# A crystal with a set maximum gap near the Fermi level among aluminium-doped crystals

Candidates: 10 aluminium-doped crystals. Wanted: a maximum gap near the Fermi level of 0.651 eV, tolerance 0.100 eV. The maximum gap near the Fermi level is computed candidate by candidate with r2SCAN in VASP.

Earlier calculations give the distance to the site's neighbours for every candidate. These values are listed here.

```json
[
  {"candidate": "HfGeSn2O8", "crystal structure": "Immm", "defect": "Al-doped, cell of 24 atoms", "mean distance to neighbours (Å)": 1.96},
  {"candidate": "BeSnAs2", "crystal structure": "I-42d", "defect": "Al-doped, cell of 32 atoms", "mean distance to neighbours (Å)": 2.47},
  {"candidate": "HfZn2SnO6", "crystal structure": "R3", "defect": "Al-doped, cell of 40 atoms", "mean distance to neighbours (Å)": 1.88},
  {"candidate": "SrZn2P2", "crystal structure": "P-3m1", "defect": "Al-doped, cell of 30 atoms", "mean distance to neighbours (Å)": 2.41},
  {"candidate": "ZnSiN2", "crystal structure": "R-3m", "defect": "Al-doped, cell of 28 atoms", "mean distance to neighbours (Å)": 2.11},
  {"candidate": "ZnCdSe2", "crystal structure": "P3m1", "defect": "Al-doped, cell of 32 atoms", "mean distance to neighbours (Å)": 2.47},
  {"candidate": "SiSn", "crystal structure": "R3m", "defect": "Al-doped, cell of 30 atoms", "mean distance to neighbours (Å)": 2.54},
  {"candidate": "ZnO", "crystal structure": "rock salt", "defect": "Al-doped, cell of 32 atoms", "mean distance to neighbours (Å)": 1.96},
  {"candidate": "Ga5In3N8", "crystal structure": "P3m1", "defect": "Al-doped, cell of 48 atoms", "mean distance to neighbours (Å)": 1.93},
  {"candidate": "SiO2", "crystal structure": "P4_2/mnm", "defect": "Al-doped, cell of 24 atoms", "mean distance to neighbours (Å)": 1.85}
]
```

Known trend for aluminium-doped crystals: as distance to the site's neighbours rises, maximum gap near the Fermi level mostly falls. The choice of candidates follows this.

Al-doped SrZn2P2 is calculated first. It gives 0.971 eV.

The value is too high, so the search moves to a larger distance to the site's neighbours. Al-doped BeSnAs2 has 2.47 Å, and its result is 0.991 eV.

The rule of thumb fails for Al-doped BeSnAs2. Other factors besides the distance to the site's neighbours matter. The search continues. To lower the result, we pick Al-doped SiSn, whose distance to the site's neighbours is larger at 2.54 Å. The calculation gives 0.610 eV.

This is the crystal that was looked for. The search ends here.